Setting the in-plane stress of CaSn3 (Cu3Au type) through control of biaxial strain in the (110) plane

The question addressed here is at which biaxial strain in the (110) plane the in-plane stress of CaSn3 (Cu3Au type) equals −2.925 GPa to within 0.300 GPa. Calculations with SCAN in VASP are used to answer it. The available runs are restricted to the settings -3, -1.5, +1.5 and +3 %.

The first run, at +1.5 %, gives 1.488 GPa.
It is known that more stretching needs more tensile stress. With the present value too high, the appropriate next setting is −1.5 %, and it gives −1.660 GPa.
From the last two runs, a linear estimate puts the target at approximately −2.7 %. The next run is therefore at −3 %, the nearest setting available, and gives −3.098 GPa.
With this result the target of −2.925 GPa is met within the tolerance, and the search ends.